Here is how I looked for the share of As replaced by P that brings the estimated Vickers hardness of AlGaIn2As4 (Cm) to 5.2 GPa, within 0.1 GPa. All runs used PBEsol in the unnamed code. For the setting itself, the options are limited to 0, 25, 75 and 100 %.

At 100 %, the first result was 6.0 GPa. After the first result came back too high at an end of the range, the search could only go one way. 75 % was next in line and returned 5.7 GPa. The last two runs, joined by a straight line, point to roughly 33 %. I used 25 %, the closest available, and it gave 5.2 GPa. With that, the target of 5.2 GPa is met within the tolerance, and the search is done.